Task: find which of 15 crystals of space group P-3m1 has a density of 5.21 g/cm³, within 0.30 g/cm³. Density is calculated one candidate at a time with PBEsol in VASP 6.6.1.

Each candidate's mean atomic mass is known in advance:

```
candidate   mean atomic mass (u)
Li2PdC2                     28.9
Ti2TaC3                     52.1
Ge2PbTe3                   122.5
ScAu2BiO4                   89.0
NiIr                       125.5
Zr2HfSe6                    92.8
SrCaCd4Sb4                 106.4
SiGe                        50.4
HfTa2SiC2                   98.7
Rb2CuAsCl6                  52.2
Ru2SiGe                     75.7
NaAgB2C2                    29.4
Sr3HfNb2O9                  51.4
Fe2N                        41.9
Li2AgHF2                    26.8
```

Earlier results for crystals of space group P-3m1 show that those with a higher mean atomic mass mostly have a higher density. This guides the choice of the next candidate. The first candidate is NiIr, with a density of 16.62 g/cm³. The result is above target. Next is Li2AgHF2, with a lower mean atomic mass of 26.8 u, giving 4.48 g/cm³. The last two results, joined by a straight line, point to a mean atomic mass of about 32.7 u. Next is NaAgB2C2 (29.4 u): 5.09 g/cm³. With this result inside the tolerance, this crystal is the answer. The search ends.